## Tuning the lattice parameter a of W2Se3S (single layer) by varying the share of W replaced by Mo

The task is to find the share of W replaced by Mo at which W2Se3S (single layer) has a lattice parameter a of 3.2522 Å, within 0.0009 Å. For this, calculations are made with Stillinger-Weber in LAMMPS. For this question, the settings at which runs can be carried out are 0, 25, 50, 75 and 100 %, and no others.

At 100 %, the first run gives 3.2701 Å.

The search was started at an extreme setting, and the result came out too high. Only one direction is left open. With 75 %, the next run yields 3.2650 Å.

The target has not yet been reached, although the last step went the right way. A run further on, at 50 %, gives 3.2597 Å.

By a linear estimate through the last two points, about 15 % would be needed. The run is therefore made at 25 %, the nearest available setting, and gives 3.2564 Å.

The last step went in the right direction but not far enough. The next run is therefore made further on, at 0 %, and gives 3.2521 Å.

The required accuracy has been reached, and the search is finished with five runs.

By interpolation between the runs, a value of exactly 3.2522 Å is expected at about 0.6 %.